For NaS (P-62m), the pressure is sought at which the lattice parameter c equals 5.231 Å, within 0.005 Å. Calculations with PET-OMAD-S, carried out in UPET, provide the answer. It should be understood that results can be obtained solely at 0, 0.5, 1 and 2 GPa.

Starting at 0 GPa, one obtains 5.290 Å. At this stage the result is too high. It is known that pressure usually shortens the lattice parameters, and the search therefore moves to 1 GPa, where the value is 5.231 Å. This value lies within the tolerance, so no further runs are needed.